**Selecting a crystal by band gap from among crystals of space group Pbcn**

The aim is to find, among 10 crystals of space group Pbcn, one with a band gap of 2.94 eV within 0.10 eV. Candidates are calculated one by one using RPBE in SIESTA 5.4.2. Structural relaxation was carried out separately, using PBEsol, before the properties were calculated.

The mean atomic mass of each candidate is already known and is listed below.

| candidate | mean atomic mass (u) |
|---|---|
| TiO2 | 26.6 |
| Al2O3 | 20.4 |
| ZnS2O5 | 26.2 |
| Sc2O3 | 27.6 |
| Y2O3 | 45.2 |
| In2O3 | 55.5 |
| ZnSe2O5 | 37.9 |
| SnO2 | 50.2 |
| W2C | 126.6 |
| Ga2O3 | 37.5 |

Earlier results for crystals of space group Pbcn show that those with a higher mean atomic mass mostly have a smaller band gap, and this guides the choice of the next candidate. For the first candidate, W2C, the result is 0.00 eV. Too low. The next choice is In2O3, whose mean atomic mass of 55.5 u is lower, and it yields 1.07 eV. Since the value is too low, Al2O3 is tried next because of its lower mean atomic mass of 20.4 u. Its result is 5.63 eV. From the last two results, a linear estimate places the target at about 41.1 u in mean atomic mass. Among those left, ZnSe2O5 is nearest, with 37.9 u, and returns 2.99 eV. With this result inside the tolerance, the crystal sought has been found.